### The density of Sc3InB (Pm-3m) as a function of pressure

Using PBEsol in ABINIT, I searched for the pressure that brings the density of Sc3InB (Pm-3m) to 4.61 g/cm³, within 0.03 g/cm³. Runs can be done at 0, 3, 6 and 12 GPa and at no other setting.

I began with a run at 0 GPa and got 4.34 g/cm³.

The current value is too low. Pressure raises the density, so I chose 3 GPa as the next setting. It gave 4.49 g/cm³.

The last two runs put the target at about 5.4 GPa on a straight line. At 6 GPa, the nearest available setting, I got 4.63 g/cm³.

Since this lies within the tolerance, no further runs were needed. The search took three runs in total.

Here is the complete list of runs, in the sequence in which I made them:

```
pressure (GPa)  density (g/cm³)
0                          4.34
3                          4.49
6                          4.63
```